Among 15 point defects in crystals that contain aluminium, we look for one whose substitution energy lies within 0.20 eV of 1.76 eV. The calculations use the unnamed code at the r2SCAN level, one candidate at a time. The change in volume per atom of each candidate is known from earlier calculations and is listed below.

```
candidate	crystal structure	defect	change in volume (%)
ScAl	R-3m	Zn-doped, +4.5% biaxial strain in the (111) plane, cell of 32 atoms	-0.10
AlCuSe2	I-42d	S-doped, cell of 32 atoms	-1.00
AlGaO3	R-3	Co-doped, cell of 40 atoms	0.16
Zr5Al2C3	R-3m	Ti-doped, cell of 30 atoms	-1.39
AlN	wurtzite	Li-doped, cell of 72 atoms	0.49
AlGaIn2Sb4	P3m1	Zn-doped, −2.4% biaxial strain in the (0001) plane, cell of 32 atoms	-0.50
TaAl3	I4/mmm	Nb-doped, cell of 36 atoms	0.08
Al4Ga2P3N3	P3m1	In-doped, cell of 48 atoms	1.06
AlAgO2	P6_3/mmc	Pb-doped, cell of 32 atoms	1.91
AlCuPt2	P4/mmm	Au-doped, cell of 32 atoms	1.55
Al5Mo	R-3c	Pb-doped, cell of 36 atoms	2.22
Ti2AlN	P6_3/mmc	Sn-doped, cell of 32 atoms	2.04
Mn3Al10	P6_3/mmc	Fe-doped, cell of 26 atoms	-0.38
MnAl2O4	spinel	Fe-doped, cell of 56 atoms	-0.25
Sc2AlSi2	P4/mbm	Tl-doped, cell of 30 atoms	1.59
```

The search draws on a trend seen in earlier results for point defects in crystals that contain aluminium, where a larger change in volume per atom mostly comes with a higher substitution energy.

1. For the first candidate, Zn-doped AlGaIn2Sb4, the result is 0.02 eV.
2. Since the value is too low, Li-doped AlN is tried next because of its larger change in volume per atom of 0.49 %. Its result is 6.18 eV.
3. Drawing a straight line through the two most recent results points to a change in volume per atom near -0.22 %. We therefore try Fe-doped MnAl2O4 (-0.25 %) and obtain 1.76 eV.

The value is close enough to 1.76 eV, so this is the crystal required.